At which pressure does NaAsTe2 (P4/mbm) attain a lattice parameter a of 7.1547 Å, to within 0.0300 Å? This was determined from PBEsol calculations performed with VASP. Calculations are available only at the following settings: 0, 1.5, 3 and 4.5 GPa.

The first setting, 0 GPa, gives a value of 7.6189 Å. Because pressure usually shortens the lattice parameters, a value that is too high indicates on which side the target lies. The next run was therefore made at 1.5 GPa and yielded 7.1351 Å. This agrees with the target of 7.1547 Å within the tolerance, and the search ends after two runs. By interpolation, the setting that would give exactly 7.1547 Å is estimated at about 1.44 GPa.